This entry searches for the pressure at which the density of PbSb2O6 (P-31m) is 7.054 g/cm³, allowing 0.030 g/cm³. WC calculations in SIESTA supply the values. For reference, the settings that can be run are 0, 2.5, 5 and 7.5 GPa. Values in between cannot be computed directly.

The first run, at 0 GPa, gives 6.676 g/cm³. So far the result is too low. It is known that pressure raises the density. That points to 2.5 GPa as the next setting, and it gives 6.866 g/cm³. From the last two runs, a linear estimate gives 5.0 GPa. The closest setting available is 5 GPa, and it gives 7.045 g/cm³. That is close enough to the target of 7.054 g/cm³, and the search stops after three runs.

For reference, here are all of these runs in the order they were carried out.

| pressure (GPa) | density (g/cm³) |
|---|---|
| 0 | 6.676 |
| 2.5 | 6.866 |
| 5 | 7.045 |